The question is which of 12 crystals of space group P-6m2 has a maximum zone-centre phonon frequency without LO shift of 716.2 cm⁻¹, within 20.0 cm⁻¹. We calculate the maximum zone-centre phonon frequency without LO shift one candidate at a time, with PET-MAD-S 1.6 in UPET. The following table shows the mean atomic mass, which is known for every candidate.

| candidate | mean atomic mass (u) |
|---|---|
| TiNb5N6 | 49.70 |
| CaScSiH | 28.53 |
| InBiS2 | 96.98 |
| InSbS2 | 75.17 |
| InAsS2 | 63.47 |
| InCu3PdBi | 103.48 |
| NbVCN | 42.47 |
| Zr4AlSiN2 | 56.00 |
| Al2CuAg | 56.34 |
| Li2VAgO4 | 29.59 |
| HfNb5N6 | 60.59 |
| HfNb2VN4 | 58.91 |

We are guided by earlier results for crystals of space group P-6m2, in which those with a higher mean atomic mass mostly show a lower maximum zone-centre phonon frequency without LO shift.

First we calculate InSbS2 and obtain 286.6 cm⁻¹.

Too low. The next candidate, Li2VAgO4, has a lower mean atomic mass of 29.59 u and gives 791.0 cm⁻¹.

A straight line through the last two results puts the target at a mean atomic mass of about 36.35 u. Of the remaining candidates, NbVCN comes nearest (42.47 u), and it gives 704.0 cm⁻¹.

This crystal satisfies the requirement, and we can stop after three runs.